Suppose we need a crystal with a density of states near the Fermi level of 0.346 states/eV per atom, within 0.010 states/eV per atom, and we have 11 crystals that contain molybdenum to choose from. The density of states near the Fermi level is calculated with HSE06 in the unnamed code, one candidate at a time.

The table below gives the mean atomic mass of each candidate, a value we already know before the search begins.

```
candidate  structure  mean atomic mass (u)
Ta3MoC4         Pmmm                    86
TaMo7         P4/mmm                   107
HfMoSi2C4       P3m1                    47
Rh2WMo        P4/mmm                   121
NbMo3          Fm-3m                    95
InMo3         P4/mmm                   101
Nb2MoCN2      I4/mmm                    54
WMoSi4        P4/mmm                    65
Nb2V3Mo         R-3m                    72
MoC          WC type                    54
Ta3MoN4        P-6m2                    87
```

Earlier work on crystals that contain molybdenum shows a trend that helps here, since a higher mean atomic mass tends to come with a higher density of states near the Fermi level. Following this trend, we can pick the next candidate more sensibly.

We begin with HfMoSi2C4, whose density of states near the Fermi level comes out as 0.196 states/eV per atom.

The result is too low. Following our rule, we turn to Nb2V3Mo, which has a higher mean atomic mass of 72 u, and obtain 0.343 states/eV per atom.

Since this result falls within the tolerance, we have found the crystal that matches 0.346 states/eV per atom, after two runs.